For GaSb (I-4m2) I look for the pressure that brings the density to 7.04 g/cm³, give or take 0.01 g/cm³, using PBEsol in Quantum ESPRESSO. Runs are possible at 0, 0.5, 1 and 1.5 GPa only, so I have to work with those points.

Starting point: 1 GPa, giving 7.09 g/cm³.

The value so far is too high. Since pressure raises the density, I moved to 0.5 GPa, which gives 7.04 g/cm³. The result matches the target of 7.04 g/cm³ closely enough, so I end the search.